The target is a minimum direct gap of 2.684 eV for Mg2C3 (Pnnm), with an accepted deviation of 0.030 eV. The required biaxial strain in the (001) plane is found from a series of r2SCAN calculations in VASP. Only the settings -2, -1, 0, +1 and +2 % are available for runs.

At 0 %, a value of 2.983 eV is obtained in the first run. The result is too high, and one run does not show which way the setting should be changed. A second run is therefore made at -1 %, giving 3.138 eV. A straight line through the last two runs reaches the target at about +1.9 %. The nearest available setting, +2 %, is used next and gives 2.702 eV. The search therefore ends, the target of 2.684 eV having been reached within the tolerance after three runs.